# Search over share of Bi replaced by Sb for a set lattice parameter a of CdSnBi2 (I-42d)

Question: at which share of Bi replaced by Sb does the lattice parameter a of CdSnBi2 (I-42d) reach 6.6205 Å, within 0.0080 Å? Calculations with PET-MAD-S 1.6 in UPET are used to find out. Calculations are limited to 0, 25, 50, 75 and 100 %.

First run at 0 %: 6.7546 Å. Too high on the first run, which already used an extreme setting. The remaining choices all lie on one side. Trying 50 %: 6.6419 Å. Right direction, too short a step. The next run at 75 % gives 6.6035 Å. Between 50 % and 75 % the result passes 6.6205 Å, yet both miss the tolerance. There is no setting in between. Best available: 75 %, giving 6.6035 Å. By a straight line between the two, the target would be reached at roughly 64 %.